The biaxial strain in the (0001) plane at which Al6PN5 (P3m1) reaches a desired in-plane stress

To find where the in-plane stress of Al6PN5 (P3m1) comes to 5.741 GPa, within 0.500 GPa, we vary the biaxial strain in the (0001) plane and calculate each setting with PBEsol in the unnamed code. Only the settings -2, -1, +1 and +2 % are available for calculation.

The first run, at +1 %, gives 3.025 GPa. The current value is too low. It is known that more stretching needs more tensile stress, so the search shifts to +2 % and finds 5.791 GPa. That meets the target of 5.741 GPa within the tolerance, so no further runs are needed.